**Screening films that contain cobalt for a target density of states near the Fermi level**

The goal is a density of states near the Fermi level of 0.385 states/eV per atom, within 0.030 states/eV per atom, among 13 films that contain cobalt. The candidates are calculated one by one with PBE in SIESTA.

We start from the mean nearest-neighbour distance of each candidate, which earlier calculations provide, as shown in the following table.

| candidate | crystal structure | film | mean nearest-neighbour distance (Å) |
|---|---|---|---|
| HfCoNiSi2(100) | I-4m2 | 7.4 Å | 2.332 |
| HfCo2Si2(100) | I4/mmm | 3.7 Å | 2.335 |
| Al2CoIr(110) | – | 8 Å, Al at the surface | 2.501 |
| AlCoNi3Pt(100) | – | 13 Å, Al at the surface | 2.502 |
| AlCo3Pt2(110) | – | 11 Å, Al at the surface | 2.595 |
| CoPt(110) | – | 11 Å, Pt at the surface | 2.602 |
| AlCo(110) | – | 8 Å, Al at the surface | 2.435 |
| Co2Ni2Cu(001) | – | 12 Å, Co at the surface | 2.429 |
| Fe2CoNi(110) | P4/mmm | 4.1 Å | 2.372 |
| CoNiSi4(001) | C2/m | 12.9 Å | 2.313 |
| CoTe2(110) | Pa-3 | 6.7 Å | 2.530 |
| CoNiSiGe(001) | P2_1 | 9.2 Å | 2.347 |
| CoNi2CuRu(001) | – | 12 Å, Ru at the surface | 2.454 |

Since earlier results for films that contain cobalt show that those with a larger mean nearest-neighbour distance mostly have a higher density of states near the Fermi level, we let the mean nearest-neighbour distance guide which candidate comes next.

1. The search begins with AlCo(110), at 0.747 states/eV per atom.
2. Because the result is too high, we choose HfCoNiSi2(100) next, whose mean nearest-neighbour distance of 2.332 Å is smaller. Its value is 0.805 states/eV per atom.
3. For HfCoNiSi2(100) the result went away from the target despite its mean nearest-neighbour distance, a reminder that the rule of thumb is only rough. The search continues. Because the result is too high, we choose CoNiSi4(001) next, whose mean nearest-neighbour distance of 2.313 Å is smaller. Its value is 0.381 states/eV per atom.

With this result the search is complete, as this crystal is the one we set out to find.